Using GPAW with HSE06@PBE, we search for the biaxial strain in the (001) plane at which AlGaB4N6 (Pm) has a minimum direct gap of 3.96 eV, to within 0.02 eV. All calculations start from structures relaxed earlier with r2SCAN. Runs can be done at -3, -2, -1 and 0 %, but not at any setting in between or beyond.

The first run, at 0 %, gives 4.27 eV. The value from the first run, taken at one end of the settings, is too high. Settings on one side are all that is left to try. Next comes -2 %, giving 3.97 eV. That is close enough to the target of 3.96 eV, so the search ends after two runs.